## Searching among crystals of space group Pnma for a chosen density

The search covers 9 crystals of space group Pnma, with the goal of a density of 4.5 g/cm³ within 0.3 g/cm³. One candidate at a time is calculated with PET-OMAD-S, run in UPET 0.3.1. The mean atomic mass is already known for each candidate and is listed in the following table.

| candidate | mean atomic mass (u) |
|---|---|
| Pt2Ge3 | 121.61 |
| LiCdPO4 | 30.62 |
| WP | 107.41 |
| BiF3 | 66.49 |
| SrH2 | 29.88 |
| La2S3 | 74.80 |
| CaH2 | 14.03 |
| BaH2 | 46.45 |
| ZrPtSi | 104.80 |

Previous work on crystals of space group Pnma indicates that a higher mean atomic mass usually accompanies a higher density. This relation helps decide which candidate to try next.

We begin with ZrPtSi, for which the calculation gives 10.8 g/cm³.

Since the last result is too high, BaH2 is chosen next for its lower mean atomic mass of 46.45 u. The calculation gives 4.4 g/cm³.

After two runs, the target is reached: BaH2 gives 4.4 g/cm³, close enough to 4.5 g/cm³.